We look among 11 crystals that contain lanthanum for one with a minimum direct gap of 1.84 eV, within 0.20 eV. The minimum direct gap is calculated with TASK in GPAW, one candidate after another. Before these calculations, the structures were relaxed with a different method, r2SCAN. As a guide, the following table lists the known mean atomic mass of each candidate.

```
candidate,mean atomic mass (u)
NaLi2LaBi2 (P-3m1),99
NaLi2LaSb2 (P-3m1),70
LaLuAl2O6 (P4/mmm),46
LaLuAl2O6 (P-3m1),46
LaScAl2O6 (P-3m1),33
NaLi2LaP2 (P-3m1),40
LaYAl2O6 (R32),38
LaAl2BiO6 (P4/mmm),50
LaYAl2O6 (P-3m1),38
LaLuMgO4 (I4mm),57
LaYAl2O6 (P4/mmm),38
```

We know from earlier results that, within crystals that contain lanthanum, a higher mean atomic mass usually comes with a smaller minimum direct gap, and we let this guide the choice.

Our first calculation is for NaLi2LaP2, and the result is 2.07 eV. We are above the target, so a crystal with a higher mean atomic mass comes next. For LaLuAl2O6 (P4/mmm), with 46 u, the value is 5.08 eV. Here the rule of thumb fails, since LaLuAl2O6 (P4/mmm) lies further from the target than before. Other factors besides the mean atomic mass play a part, and the search continues. To bring the value down, the next candidate is NaLi2LaBi2, with a higher mean atomic mass, namely 99 u. Its result is 1.83 eV. Since the result falls within the tolerance, the search ends with this crystal.